Which of 12 crystals with the wurtzite structure has a lattice parameter a of 3.99 Å, within 0.04 Å? The lattice parameter a is calculated for one candidate at a time with PBEsol in GPAW.

Known values of mean atomic mass for all candidates:

| candidate | mean atomic mass (u) |
|---|---|
| GaBi | 139.4 |
| GeTe | 100.1 |
| GaAs | 72.3 |
| PtTe | 161.3 |
| SnC | 65.4 |
| GaSb | 95.7 |
| CuI | 95.2 |
| SiSn | 73.4 |
| GaN | 41.9 |
| AgI | 117.4 |
| CuS | 47.8 |
| GaP | 50.3 |

Guiding the choice is a trend seen in earlier results for crystals with the wurtzite structure: a higher mean atomic mass mostly goes with a larger lattice parameter a.

For GeTe, the first candidate, the result is 5.00 Å. The next candidate, CuS, has a lower mean atomic mass (47.8 u), as the last result was too high. It gives 3.55 Å. A straight line through the last two results puts the target at a mean atomic mass of about 63.7 u. Of the candidates left, SnC comes nearest (65.4 u), and it gives 3.55 Å. Too low. Moving to a higher mean atomic mass, the next choice is GaSb (95.7 u), which yields 4.31 Å. The last two results, joined by a straight line, point to a mean atomic mass of about 82.9 u. Taking SiSn (73.4 u), the closest remaining, gives 4.22 Å. This is too high, so a crystal with a lower mean atomic mass comes next: GaAs, whose mean atomic mass is 72.3 u. It gives 4.01 Å. This is the crystal that was looked for, and the search ends here.